A target volume per atom of 15.11 Å³, with a tolerance of 0.04 Å³, is set for Ga2PN (P-4m2). The required pressure is located by calculations with PBEsol in the unnamed plane-wave code. Runs are possible only at the following settings: 0, 2, 4 and 8 GPa.

At 0 GPa, a value of 15.38 Å³ is obtained in the first run.

The value obtained so far is too high. Since pressure lowers the volume per atom, 2 GPa was run next, and 15.13 Å³ was obtained. This is within the tolerance, and the search ends after two runs.